**On the biaxial strain in the (0001) plane required for a given maximum zone-centre phonon frequency without LO shift of MgTe (wurtzite)**

The task is to find the biaxial strain in the (0001) plane at which the maximum zone-centre phonon frequency without LO shift of MgTe (wurtzite) reaches 250.06 cm⁻¹, within 0.70 cm⁻¹. This is answered by calculations with PBE in VASP. Runs are possible at -1, 0, +1 and +2 %, and at no intermediate or other setting.

The first run, at 0 %, gives 254.75 cm⁻¹. The value is too high, and with only one run the direction is undetermined. The second run, at +2 %, gives 245.23 cm⁻¹. Drawing a straight line through the last two points puts the target near +1.0 %. The next run is therefore made at +1 %, the nearest available setting, and gives 249.85 cm⁻¹. This is within the tolerance, and the search ends here.